Among 11 crystals of three elements, one with an elastic constant C13 of 155.53 GPa, within 5.00 GPa, is sought. Candidates are calculated one at a time with SevenNet-l3i5 in SevenNet 0.13.0. The following table gives, for each candidate, the volume per atom obtained in earlier calculations.

```
candidate,structure,volume per atom (Å³)
Al2PN,P3m1,14.69
SrZn2Ga2,P4/nmm,20.93
NbAlN2,P-6,10.96
SrHfP2,R-3m,22.95
Hf2VC3,P-3m1,11.38
Ni3PtSi8,P4/mmm,14.04
ZrGeO4,P-42_1m,11.51
BaTiTe3,P3m1,33.45
Mg2Cu3Au,R-3m,15.62
Al3Ni2Rh,P-3m1,12.66
AlGa2Sb3,I-4m2,29.75
```

Earlier results for crystals of three elements show that those with a larger volume per atom mostly have a lower elastic constant C13. The choice of candidate follows this rule.

The search starts with Al3Ni2Rh, which gives 119.25 GPa. Since the result is too low, Hf2VC3 is taken next, with its smaller volume per atom of 11.38 Å³. It gives 151.81 GPa. This is the crystal in question, and no further candidates need be examined.